# A screen of crystals of space group I4_1md by bulk modulus

The goal was to find, among 11 crystals of space group I4_1md, a crystal with a bulk modulus of 393.12 GPa, give or take 9.00 GPa. Candidates were calculated one by one with MACE-MPA-0 in MACE.

The table below shows the volume per atom for every candidate, taken from earlier calculations.

| candidate | volume per atom (Å³) |
|---|---|
| TaS | 15.21 |
| VGeS4 | 18.86 |
| LaMgSi | 25.41 |
| WMoB2 | 10.47 |
| TaAs | 17.45 |
| MoAs | 15.90 |
| TaMoSi2Ge2 | 14.76 |
| IrRuO4 | 11.02 |
| Ba2Te3 | 40.31 |
| NbS | 15.52 |
| VS | 12.99 |

Among crystals of space group I4_1md, a larger volume per atom had mostly gone together with a lower bulk modulus in earlier results. The search made use of this.

The search began with IrRuO4, which gave 248.51 GPa. That was too low, so the next candidate had a smaller volume per atom: WMoB2, with 10.47 Å³. It gave 397.66 GPa. That was close enough to 393.12 GPa, so this crystal was the one the search had been looking for. It took two runs.